I searched for the pressure at which the mean nearest-neighbour distance of Si5Ge (I-4m2) comes to 2.3440 Å, with a tolerance of 0.0020 Å, running PET-OMAD-S in UPET 0.3.1. I can only run the calculations at 0, 1, 2 and 4 GPa, so the answer has to come from one of those settings.

My first run was at 0 GPa, which gives 2.3606 Å.

So far the value is too high. We know that pressure usually brings the atoms closer together, so the next setting I tried was 1 GPa. It gave 2.3515 Å.

A linear estimate from the last two runs gives roughly 1.8 GPa, so the next run was at 2 GPa, the closest I can do, with 2.3429 Å.

Since this is within the tolerance, I ended the search here.

For reference, this is the full list of runs, in the order they were done.

| pressure (GPa) | mean nearest-neighbour distance (Å) |
|---|---|
| 0 | 2.3606 |
| 1 | 2.3515 |
| 2 | 2.3429 |